For SnSiO4 (Cmmm), we are looking for the biaxial strain in the (001) plane that gives a minimum direct gap of 4.13 eV within 0.02 eV. Each run is a G0W0@PBE calculation in VASP. Before these calculations, we relaxed all structures with PBEsol. Only -0.75, 0, +0.75 and +1.5 % are open to us as settings for the runs.

At −0.75 %, the starting point, the result is 4.29 eV. A value that is too high from the very end of the range narrows things down to one side. Our next run therefore used 0 %, and it returned 4.14 eV. This is close enough to the target of 4.13 eV, and we stop after two runs.